Search over share of In replaced by Al for a wanted lattice parameter b of GaInAs2 (R3m)

The lattice parameter b of GaInAs2 (R3m) is to reach 4.061 Å within 0.007 Å. The share of In replaced by Al needed is found by calculations with PBEsol in GPAW 26.7.0. Of all settings, only 0, 33.3, 66.7 and 100 % can be used for runs.

At 0 %: 4.159 Å. With the value from the extreme setting too high, the search moves inward to 66.7 %, which gives 4.065 Å. The search is complete after two runs, as this result lies within tolerance.